### Finding the strain along [110] under uniaxial stress that gives Mg2ZnCdO4 (P4mm) its desired mean nearest-neighbour distance

At which strain along [110] under uniaxial stress does the mean nearest-neighbour distance of Mg2ZnCdO4 (P4mm) reach 2.0934 Å, within 0.0005 Å? Calculations with MACE-MPA-0 in MACE are used to answer this question. Within this study, a crystal can be computed at -0.8, 0, +0.8 and +1.6 % only.

An initial run is made at +1.6 %, and it gives 2.0951 Å. It is well established that stretching a crystal usually moves its atoms apart. As the current result was too high, the setting +0.8 % was the sensible next choice, and it returned 2.0934 Å. The value is acceptably close to 2.0934 Å, and no further runs are required.